A search among point defects in crystals that contain titanium for a given change in volume per atom

Calculations with r2SCAN+D3(BJ) in VASP are made one candidate at a time to find which of 13 point defects in crystals that contain titanium has a change in volume per atom of −1.392 %, within 0.100 %. Values of distance to the site's neighbours for all candidates are available from previous calculations:

\begin{tabular}{lrrr}
\hline
candidate & crystal structure & defect & mean distance to neighbours (Å) \\
\hline
ZrHf2TiSe8 & P-3m1 & 12.5\% Bi & 3.15 \\
ZrTiTeSe3 & Pm & Hf-doped, cell of 24 atoms & 2.69 \\
Hf2TiS6 & P-3m1 & 25\% In & 2.58 \\
TiPdMoS6 & Cm & Sb-doped, cell of 27 atoms & 2.78 \\
ZrTiPt2Te8 & P2/m & 6.25\% Bi & 2.77 \\
HfTiS4 & P-3m1 & Sn-doped, cell of 24 atoms & 2.55 \\
TiMoSe2S2 & P3m1 & P-doped, cell of 24 atoms & 2.42 \\
TiSn2S6 & P-31m & 16.7\% Sb & 2.55 \\
TiMoS4 & P-6m2 & N-doped, cell of 24 atoms & 1.92 \\
HfTi4Se7S3 & P3m1 & 11.1\% P & 2.42 \\
TiSn2Se2S4 & P3m1 & 12.5\% Al & 2.51 \\
TiMo3Te8 & Pm & 6.25\% Bi & 2.90 \\
ZrTiSeS3 & P3m1 & Bi-doped, cell of 24 atoms & 3.08 \\
\hline
\end{tabular}

Among point defects in crystals that contain titanium, those with a larger distance to the site's neighbours have mostly had a larger change in volume per atom in earlier results, and the search uses this as a guide.

First, TiMo3Te8 with 6.25% Bi is calculated. Its change in volume per atom is 0.314 %. This is above the target, so the next candidate has a smaller distance to the site's neighbours: P-doped TiMoSe2S2, with a distance to the site's neighbours of 2.42 Å. It gives −1.362 %. This matches the target within the tolerance, so this crystal is the one sought.